Finding the biaxial strain in the (0001) plane that gives Ru (hcp) a set volume per atom

Target: a volume per atom of 14.17 Å³ for Ru (hcp), within 0.02 Å³. Calculations with rev-vdW-DF2 in CP2K 2026.2 search over biaxial strain in the (0001) plane. Runs can be made at 0, +0.75, +1.5 and +2.25 % and at no other settings.

Run one: 0 %, with 13.72 Å³. The current value is too low. As stretching a crystal usually gives it more volume, the search steps to +1.5 % and obtains 14.01 Å³. On a straight line through the last two points, the target lies at about +2.33 %. A run at the nearest setting, +2.25 %, gives 14.16 Å³. The result lies within tolerance, and the search is complete after three runs.